## A crystal with a specified density of states near the Fermi level from among crystals of space group Pmm2

We sought which of 11 crystals of space group Pmm2 has a density of states near the Fermi level of 0.670 states/eV per atom, within 0.020 states/eV per atom, calculating the density of states near the Fermi level one candidate at a time with PBE in VASP.

Table entries below give the volume per atom of each candidate as known from earlier calculations.

```
candidate     volume per atom (Å³)
Mn3NiPdPt                    14.31
ZrTi2WSi4                    15.89
Pt2SiGe                      17.38
ZrTiMo2Si4                   15.86
Ta3Mn3Sb2                    16.68
K2TaNbS6                     25.55
InCuAg2                      17.55
Sc2Ga2SbAsP2                 26.41
Fe2Co3Ni2Pd                  11.71
NbSnPb2O6                    16.40
KYPt2P2                      20.88
```

Among crystals of space group Pmm2, a larger volume per atom has mostly gone with a lower density of states near the Fermi level in earlier results, and the choice of candidates is guided by this.

Calculated first, InCuAg2 has a density of states near the Fermi level of 0.340 states/eV per atom.

Being too low, this led us to a candidate with a smaller volume per atom, namely Fe2Co3Ni2Pd (11.71 Å³), for which the calculation gives 0.780 states/eV per atom.

A linear estimate from the last two results places the target near a volume per atom of 13.17 Å³. The closest remaining candidate is Mn3NiPdPt, with 14.31 Å³. It gives 0.479 states/eV per atom.

The search therefore concludes without finding a suitable crystal. According to the guiding rule and the values obtained so far, the volume per atom of the wanted crystal should lie between 11.71 Å³ and 14.31 Å³, but every untried candidate lies outside this window. The nearest value, 0.780 states/eV per atom, was found for Fe2Co3Ni2Pd.